# Finding the pressure for a target lattice parameter c in CdPbS2 (P3m1)

The goal is a lattice parameter c of 7.7463 Å for CdPbS2 (P3m1), within 0.0030 Å. The setting varied is the pressure. Calculations use PBEsol in VASP 6.6.1. Calculations are restricted to the settings 0, 0.5, 1 and 2 GPa.

A first calculation is made at 2 GPa. It returns 7.6897 Å. The value so far is too low. Since pressure usually shortens the lattice parameters, the next setting is taken from the side this points to. That setting is 0.5 GPa. It gives 7.7286 Å.

A linear estimate from the last two runs puts the target near −0.18 GPa. The closest setting that can be used is 0 GPa. It gives 7.7469 Å. This value lies within the tolerance. The search is complete after three runs.